The aim here is to find the biaxial strain in the (001) plane at which Nb2NiSnO8 (C2/m) attains a volume per atom of 14.309 Å³, to within 0.020 Å³. The answer comes from calculations with PET-OMat-S, run in UPET. Within this study, a crystal can be computed at -1, -0.5, 0, +0.5 and +1 % only.

A first calculation at 0 % yields 14.231 Å³. It is well established that stretching a crystal usually gives it more volume. As the current result was too low, the setting +0.5 % was the sensible next choice, and it returned 14.323 Å³.

The value is acceptably close to 14.309 Å³, and no further runs are required. An interpolation between the calculated points places the exact value of 14.309 Å³ near +0.424 %.